At which pressure does the mean nearest-neighbour distance of NbMo (Cmmm) come to 2.7580 Å, within 0.0020 Å? This was determined from MACE-MPA-0 calculations performed in MACE. Runs are available at 0, 4, 8 and 16 GPa and at no other settings.

At 0 GPa, the initial run gave a value of 2.7708 Å. The value obtained so far was too high. Since pressure usually brings the atoms closer together, the next run used 8 GPa, which gave 2.7481 Å. The last two results, joined by a straight line, point to about 4.5 GPa. A calculation at the nearest available setting, 4 GPa, gave 2.7590 Å. With this value inside the tolerance, the search was concluded.

For reference, the runs described above are summarised below in chronological order.

| pressure (GPa) | mean nearest-neighbour distance (Å) |
|---|---|
| 0 | 2.7708 |
| 8 | 2.7481 |
| 4 | 2.7590 |